We are given 12 crystals of two elements and wish to find one whose elastic constant C11 lies within 20 GPa of 340 GPa. The elastic constant C11 is computed for a single candidate at a time, with PBE in the unnamed code.

From earlier calculations, the mean nearest-neighbour distance of each candidate is already known, as listed below.

```
candidate            mean nearest-neighbour distance (Å)
FeIr3 (Cu3Au type)                                 2.705
AlIr (CsCl type)                                   2.612
CdTe (wurtzite)                                    2.865
NbZn2 (cubic Laves)                                2.664
YPb3 (Cu3Au type)                                  3.464
ZnO (rock salt)                                    2.165
YSe (rock salt)                                    2.885
CoSi (P2_13)                                       2.316
InAs (rock salt)                                   2.874
Sc3Tl (Cu3Au type)                                 3.208
TaIr3 (Cu3Au type)                                 2.774
InMo7 (Im-3m)                                      2.768
```

Previous results for crystals of two elements suggest that a larger mean nearest-neighbour distance generally accompanies a lower elastic constant C11. The choice of candidate is guided by this.

1. For the first candidate, NbZn2, we obtain an elastic constant C11 of 265 GPa.
2. Since the value is too low, we choose AlIr, with a smaller mean nearest-neighbour distance of 2.612 Å, and obtain 303 GPa.
3. Too low, so a smaller mean nearest-neighbour distance is wanted. We take CoSi (2.316 Å), which yields 366 GPa.

After three runs, the position is as follows. The search rule and the values already obtained place the wanted mean nearest-neighbour distance between 2.316 Å and 2.612 Å, yet no remaining candidate lies within those limits. The nearest we came was CoSi, with 366 GPa.